The following question is considered: which of 14 crystals that contain nitrogen has a maximum zone-centre phonon frequency without LO shift of 652.09 cm⁻¹, within 10.00 cm⁻¹? The maximum zone-centre phonon frequency without LO shift is obtained with PBE in the unnamed plane-wave code, one candidate after another.

Values of the mean nearest-neighbour distance are available from earlier calculations for all candidates and are summarised in the following table.

| candidate | structure | mean nearest-neighbour distance (Å) |
|---|---|---|
| HfTaN2 | P4/nmm | 2.2071 |
| NbMoN2 | R-3m | 2.1887 |
| NbRuN2 | P4/mmm | 2.1582 |
| Sc3Al2N5 | Immm | 2.1207 |
| K2CaIN | P4/mmm | 2.8360 |
| B2PN | P3m1 | 1.6998 |
| La4S3N2 | Pnnm | 2.5761 |
| AlGa2N3 | P3m1 | 1.9337 |
| ZrCrN2 | P-3m1 | 2.1743 |
| TiNbN2 | R-3m | 2.1466 |
| Ga3In2N5 | C2 | 2.0136 |
| Sc4GaN5 | R-3m | 2.2262 |
| Al2PN | P3m1 | 2.0374 |
| AlSbAsN | P3m1 | 2.1870 |

The selection makes use of the observation, from earlier results for crystals that contain nitrogen, that a larger mean nearest-neighbour distance is mostly accompanied by a lower maximum zone-centre phonon frequency without LO shift.

The first candidate is AlGa2N3, for which a maximum zone-centre phonon frequency without LO shift of 728.65 cm⁻¹ is obtained. Since the value exceeds the target, a candidate with a larger mean nearest-neighbour distance is chosen, namely Sc3Al2N5 (2.1207 Å). The calculation yields 692.46 cm⁻¹. A straight line through the last two points meets the target at a mean nearest-neighbour distance of about 2.3293 Å. The candidate nearest to this among those left is Sc4GaN5 (2.2262 Å), which gives 646.56 cm⁻¹. The result lies within the tolerance of the target, so this is the crystal that was looked for, and the search is concluded after three runs.